The task is to find, among 10 crystals that contain silver, a crystal whose minimum direct gap is 1.01 eV. A deviation of 0.09 eV is allowed. The calculations use vdW-DF3-opt2 in Quantum ESPRESSO, one crystal after another.

Start with what is known. Earlier calculations give the following mean nearest-neighbour distances for the candidates.

| candidate | structure | mean nearest-neighbour distance (Å) |
|---|---|---|
| AgNbO3 | P4mm | 2.074 |
| InAgO2 | P6_3/mmc | 2.112 |
| ScAgO2 | P6_3/mmc | 2.087 |
| Zn2AlAgSe4 | I-42m | 2.444 |
| BeAg2SnS4 | I-42m | 2.267 |
| CdAg2SiTe4 | I-42m | 2.644 |
| HfBeAg2S4 | I-42m | 2.263 |
| AlAgO2 | P6_3/mmc | 1.976 |
| AgGaS2 | I-42d | 2.360 |
| BeAg2GeS4 | I-42m | 2.246 |

Earlier results for crystals that contain silver show that those with a larger mean nearest-neighbour distance mostly have a smaller minimum direct gap. We use this to choose the next candidate.

1. We start with CdAg2SiTe4. The result is 0.16 eV.
2. The value is below the target. The next candidate should have a smaller mean nearest-neighbour distance. We take Zn2AlAgSe4, whose mean nearest-neighbour distance is 2.444 Å. The result is 1.05 eV.

The search ends here, since this crystal is the one we looked for.